The task is to find the strain along [010] under uniaxial stress at which the mean nearest-neighbour distance of ZnAs (Pbca) reaches 2.436 Å, within 0.001 Å, using PBEsol calculations in the unnamed code. The available settings were limited to -2.4, -1.6, -0.8 and 0 %.

With the setting at 0 %, the first result is 2.444 Å.

It is known that stretching a crystal usually moves its atoms apart. With the current value too high, this points to −0.8 %, and the result there is 2.440 Å.

Linear estimation from the last two runs gives about −1.60 %. At −1.6 %, the closest setting available, the result is 2.436 Å.

Here the target of 2.436 Å is met within the tolerance, after three runs in total.